### A hunt through crystals that contain phosphorus for a given density of states near the Fermi level

There are 12 crystals that contain phosphorus to choose from. We want one with a density of states near the Fermi level of 0.84 states/eV per atom, give or take 0.03 states/eV per atom. Each candidate is calculated in turn with PBE in CP2K. The structures themselves were not relaxed here. That was done before, with rev-vdW-DF2. The table below gives the mean atomic mass of each candidate, which is known in advance.

| candidate | mean atomic mass (u) |
|---|---|
| AgPNCl (R3m) | 47.1 |
| NbPF (P-6m2) | 47.6 |
| NbWP2Cl2 (P-6m2) | 68.3 |
| TaWP2I2 (P-6m2) | 113.4 |
| InBSbP (R3m) | 69.6 |
| Al2B2PN3 (Pmm2) | 18.6 |
| W4PBr (P4mm) | 141.0 |
| NiPTe3 (C2/m) | 94.5 |
| Ni2AsPSe6 (Cm) | 69.7 |
| WMoP2Br2 (P-6m2) | 83.6 |
| MnPTe3 (C2/m) | 93.7 |
| MoPF (P-6m2) | 48.6 |

A rule of thumb guides the next pick. In earlier results for crystals that contain phosphorus, those with a higher mean atomic mass mostly have a higher density of states near the Fermi level.

1. The first candidate is NiPTe3. Its density of states near the Fermi level comes out at 0.64 states/eV per atom.
2. The result is below the target. We turn to a crystal with a higher mean atomic mass: TaWP2I2, at 113.4 u. Its result is 0.84 states/eV per atom.

That matches the target of 0.84 states/eV per atom. The search ends here, after two runs.